The aim is a mean nearest-neighbour distance of 2.4468 Å for Mo2Se3S (single layer), within 0.0005 Å, by changing the strain along the line at right angles to a shortest lattice vector under uniaxial stress. Each setting was calculated with PBEsol, using GPAW 26.7.0. One thing to be aware of is that the setting cannot be varied freely. Runs are possible at -1, 0, +1 and +2 % and at no other values.

The first run, at +1 %, gives 2.4551 Å. The current result is too high, and stretching a crystal usually moves its atoms apart. Putting those two together, the next setting to try was 0 %. It gave 2.4522 Å.

From the last two runs, a linear estimate gives about −1.9 %. Taking the nearest available setting, −1 %, the result is 2.4470 Å. Since this is within the tolerance, the search is finished, with three runs in total.